### Screening crystals of space group R-3m for a specified minimum optical phonon frequency

The question considered is which of 13 crystals of space group R-3m reaches a minimum optical phonon frequency of 137.17 cm⁻¹, with a tolerance of 6.00 cm⁻¹. The minimum optical phonon frequency is computed candidate by candidate, with PBEsol in the unnamed plane-wave code. Earlier calculations give the following values of bulk modulus for the candidates.

| candidate | bulk modulus (GPa) |
|---|---|
| Ti3N2 | 214.8 |
| ScVN2 | 274.5 |
| In4C3 | 107.0 |
| MgSn2As2 | 54.2 |
| InCuSn | 73.3 |
| ScInTe2 | 37.8 |
| ScTiN2 | 256.2 |
| LaHfN2 | 197.9 |
| Ti3AlN4 | 286.5 |
| GaIn3Cd2O8 | 145.6 |
| MgSn2P2 | 58.7 |
| Mg3ZnSi2O8 | 186.6 |
| Lu4Zn2CuIr | 95.3 |

The choice of candidate is guided by earlier results for crystals of space group R-3m: where the bulk modulus is higher, the minimum optical phonon frequency is mostly higher as well.

The first calculation, for ScVN2, yields 208.44 cm⁻¹. The value is above the target. Next comes a crystal with a lower bulk modulus: Mg3ZnSi2O8, at 186.6 GPa. Its result is 136.61 cm⁻¹. This value lies within the tolerance, which identifies the crystal sought. The search stops after two runs.